We search for the share of Ta replaced by V that brings the lattice parameter b of TaNbC2 (C2/m) to 3.102 Å, within 0.006 Å, using PBEsol calculations in VASP 6.6.1. Results can be obtained for 0, 33.3, 66.7 and 100 %, but not for intermediate or other settings.

A first run at 33.3 % gives 3.118 Å. Too high, and the direction is not yet known. A probe at 66.7 % gives 3.087 Å. With the target of 3.102 Å falling between the results for the neighbouring settings 33.3 % and 66.7 %, and neither within tolerance, the search ends without a match. The best available setting is 66.7 %, giving 3.087 Å. The target would be reached at about 51 % on a straight line between the two.